Here is the search for a band gap of 1.5 eV, within 0.1 eV, among 11 crystals that contain tin. Each candidate was calculated in turn with G0W0@PBEsol in VASP 6.6.1. For the geometries, I used structures relaxed with rev-vdW-DF2.

The table gives the mean atomic mass, known beforehand, for each candidate.

| candidate | structure | mean atomic mass (u) |
|---|---|---|
| GeSnO2 | P4mm | 55.8 |
| Sn2AsF | Pmn2_1 | 82.8 |
| CdSnO2 | Cm | 65.8 |
| Ge2Sn2Te2SeS | Pm | 93.6 |
| Sn4Te2SeS | Pm | 105.1 |
| SnPbSeS | Pm | 109.2 |
| SnS | Pnma | 75.4 |
| SnSe | Pnma | 98.8 |
| ZnGeSn2O4 | Cm | 54.9 |
| Mg2CdSnO4 | Pm | 43.0 |
| BaSn3O4 | Cm | 69.7 |

Among crystals that contain tin, a higher mean atomic mass has mostly gone with a smaller band gap in earlier results. That steered which candidate I picked next. Starting with GeSnO2, I got a band gap of 1.2 eV. To bring the value up, I chose Mg2CdSnO4, with a lower mean atomic mass of 43.0 u, and it gave 1.5 eV. That matches the target of 1.5 eV, so the search among the crystals ended here after two runs.